For GaAs (wurtzite), the goal is a mean nearest-neighbour distance of 2.4701 Å, with a tolerance of 0.0010 Å. The setting to vary is the thickness of a film with (10-10) faces, and each run is a PBE calculation in GPAW. The available runs cover 7, 10.5, 14 and 17.5 Å and nothing in between.

Starting from 10.5 Å, the calculation gives 2.4622 Å.

To see which way the value moves after a first result that is too low, we add a run at 14 Å and obtain 2.4698 Å.

The value meets the target of 2.4701 Å within the tolerance. The search is complete after two runs.